**Tuning the band gap of Al2AsP (R3m) by strain along [0001] under uniaxial stress**

At which strain along [0001] under uniaxial stress does Al2AsP (R3m) have a band gap of 1.290 eV, within 0.007 eV? We answer this question with PBE+D3(BJ) calculations in Quantum ESPRESSO. The crystal structures come from an earlier relaxation with PBE. Only the settings -1.5, 0, +1.5 and +3 % are open to us for calculations.

At +1.5 %, our first run yields 1.360 eV. Because the result is too high and one run gives no direction, we add a run at −1.5 %, which yields 1.437 eV. A linear estimate from the last two points puts the target at about +4.2 %. The closest setting available is +3 %, and it yields 1.294 eV. The search stops here, with three runs in total, because this value matches 1.290 eV closely enough.

To keep track of the steps, the table below sets out every run in the order in which it happens.

| strain (%) | band gap (eV) |
|---|---|
| 1.5 | 1.360 |
| −1.5 | 1.437 |
| 3 | 1.294 |